**Screening of crystals that contain indium by band gap**

Task: among 10 crystals that contain indium, find one with a band gap of 2.162 eV ± 0.090 eV. Candidates are calculated one by one with PBEsol in SIESTA 5.4.2. Geometries: relaxed earlier with LDA. Already available for all candidates is the mean atomic mass:

```
candidate	structure	mean atomic mass (u)
Ti2InN	P6_3/mmc	56.14
ScZrInCo2	Cmmm	73.77
Lu2GaInO6	P-6m2	63.05
Al2GaInN4	I-4	36.82
ScIn3O6	R3	48.54
GaInSbAs	P3m1	95.31
InAlN2	P3m1	42.45
Al3InN4	Pm-3m	31.47
GaIn5N6	P31m	60.66
ScInN2	P3m1	46.95
```

The selection was guided by earlier results for crystals that contain indium, according to which those with a higher mean atomic mass mostly have a smaller band gap.

First run, GaInSbAs: band gap 0.000 eV. Too low. Next is Ti2InN, whose mean atomic mass is lower (56.14 u). Result: 0.000 eV. To raise the value, Al3InN4 is calculated (mean atomic mass 31.47 u, lower): 2.104 eV. This crystal is the one sought, and the search ends here.